The question was at which strain along the line at right angles to a shortest lattice vector under uniaxial stress the mean nearest-neighbour distance of Hf2TiSe6 (single layer) comes to 2.579 Å, within 0.001 Å. I answered it by calculations with PBEsol in VASP 6.6.1. The calculations can only be carried out at -2, -1, 0, +1 and +2 %, so the answer is limited to these settings.

At 0 %, the first calculation gave 2.583 Å. It is known that stretching a crystal usually moves its atoms apart. As the value was too high, the next run used -2 %, and the result was 2.576 Å. On a straight line through the two latest runs, the target falls at about -1.1 %. The run at -1 %, the closest available, gave 2.580 Å. With this result the target is met within the tolerance, after three runs.